# Searching films that contain sulfur for a given electron affinity

Which of these 10 films that contain sulfur has an electron affinity of 4.569 eV, within 0.060 eV? Each candidate is calculated in turn, with PW91 in SIESTA 5.4.2. The atomic positions and cells were relaxed with PBEsol before this step.

The table lists the band gap of each candidate. The values come from earlier calculations.

```
candidate         crystal structure    film  band gap (eV)
Li2LuBiS4(010)                 C2/m   9.6 Å            1.1
Mg3HgTe3S(11-20)               P3m1   6.7 Å            2.2
HfSO(001)                     P2_13   8.5 Å            2.1
Cd5SeS4(11-20)                  R3m   6.2 Å            1.9
AlGaS3(010)                    C2/m   3.6 Å            1.5
MgZnCd2S4(11-20)               P3m1   4.0 Å            3.1
Sn2SeS3(110)                   Imm2  15.7 Å            0.5
Pb5Se4S(110)                 I4/mmm   6.1 Å            1.3
Cu2GeS3(010)                     Cc  11.1 Å            0.6
K3SbS4(001)                   I-43m  15.3 Å            2.2
```

Earlier results for films that contain sulfur show a trend. Those with a larger band gap mostly have a smaller electron affinity. This guides the choice.

For Pb5Se4S(110), the first candidate, the calculation gives 3.067 eV.

Since the result is too low, the next candidate has a smaller band gap. This is Sn2SeS3(110), with 0.5 eV. Its result: 5.207 eV.

The last two results define a straight line. It meets the target near a band gap of 0.7 eV. Closest left: Cu2GeS3(010), at 0.6 eV, giving 4.564 eV.

That is close enough to 4.569 eV. This crystal is the answer.